**Search among crystals of four elements for a crystal with a set effective electron mass**

The question addressed is which of 9 crystals of four elements has an effective electron mass of 0.325 mₑ, within 0.020 mₑ. The effective electron mass is calculated one candidate at a time with mBJ in VASP. Relaxation of the crystal structures was carried out earlier with PBE. The following table lists the minimum direct gap of the candidates, taken from earlier calculations.

```
candidate           minimum direct gap (eV)
AlGa2P2N (P3m1)                         0.7
BeCd2SeS2 (P3m1)                        2.1
Sc2SiGeO7 (Cm)                          5.8
YSc2InN4 (I4/mmm)                       1.6
HfCd4SnO8 (P2/m)                        2.7
TaInSn2O6 (P4/mmm)                      2.6
Sc2GaIn2N5 (R3m)                        2.7
GaInBN3 (P3m1)                          1.6
La2SnPbO6 (R-3)                         3.8
```

The selection is guided by a trend seen in earlier results for crystals of four elements: where the minimum direct gap is larger, the effective electron mass is mostly larger as well. A first calculation was made for GaInBN3, giving 0.249 mₑ. To bring the result up, a candidate with a larger minimum direct gap is needed. The next calculation is for BeCd2SeS2, with a minimum direct gap of 2.1 eV, and gives 0.250 mₑ. The value is too low. The search moves to a larger minimum direct gap. For TaInSn2O6, with 2.6 eV, the result is 0.325 mₑ. Since this crystal meets the target, it is taken as the result of the search, which required three runs.